Task: among 10 films with (11-20) faces, find one with a surface energy of 0.4 J/m² (tolerance 0.1 J/m²). Method: LDA, in the unnamed plane-wave code, one candidate per run.

For each candidate, the mean nearest-neighbour distance is already available from earlier calculations:

```
candidate           crystal structure    film  mean nearest-neighbour distance (Å)
HfTiTaN3(11-20)                  P3m1   6.1 Å                               2.0335
Si3GeSnC3(11-20)                 P3m1   8.3 Å                               1.9340
Na2BrCl(11-20)                   R-3m  15.9 Å                               2.7389
Ga5AsP2N2(11-20)                  R3m   5.4 Å                               2.0712
LaYO3(11-20)                    P-3m1   3.8 Å                               2.1485
Si3Ge3Sn2C2(11-20)                R3m   7.4 Å                               2.1234
NaYAsBr(11-20)                    R3m  12.4 Å                               2.7629
Ga3AsP2(11-20)                   P3m1   3.9 Å                               2.2872
Zr2SN2(11-20)                P6_3/mmc   5.4 Å                               2.1442
Al4C3(11-20)                     R-3m   6.6 Å                               1.9366
```

Among films with (11-20) faces, a larger mean nearest-neighbour distance has mostly gone with a lower surface energy in earlier results. The choice of candidate follows this trend.

1. For Al4C3(11-20), the first candidate, the surface energy is 2.1 J/m².
2. Too high. Next candidate, larger in mean nearest-neighbour distance: Na2BrCl(11-20) (2.7389 Å), with 0.4 J/m².

The target is 0.4 J/m², and this crystal meets it. Total: two runs.